Goal: among 16 crystals that contain magnesium, find one with a longitudinal speed of sound of 3.32 km/s within 0.20 km/s. The longitudinal speed of sound is computed with PBE in VASP 6.6.1 for one candidate after another. From earlier calculations I already have the volume per atom of every candidate. They are listed here.

```
candidate            structure  volume per atom (Å³)
MgTe2                     Pa-3                 29.89
MgCdSe2                    R3m                 28.35
CaMg7Si4                 P-43m                 22.54
Mg4ZnO5                   Immm                  9.71
MgFeCo2                Heusler                 12.26
MgAgP                     Pnma                 17.72
MgZnCdSe3                 P3m1                 26.73
Sr2CaMgC4O12                Pm                 12.15
MgTiO3        cubic perovskite                 11.29
Mg3Zn2CdSe6               P3m1                 26.26
MgTe                 rock salt                 26.63
Mg2HgTe2Se               I-4m2                 32.49
LiMg2Zn                Heusler                 18.18
MgHg2Te2Se                P3m1                 33.85
MgCu2N2                  P-3m1                 10.66
Mg3ZnSe4                    Cm                 26.10
```

Earlier results for crystals that contain magnesium show that those with a larger volume per atom mostly have a lower longitudinal speed of sound. This relation guides the choice among the candidates. First run: MgTe, giving 4.31 km/s. That is too high, so the next candidate should have a larger volume per atom. I chose MgTe2, whose volume per atom is 29.89 Å³. It gives 3.60 km/s. Linear estimate from the last two results: a volume per atom of about 31.18 Å³. Nearest remaining candidate: Mg2HgTe2Se, with 32.49 Å³. Result: 3.34 km/s. That matches the target of 3.32 km/s, and the search ends after three runs.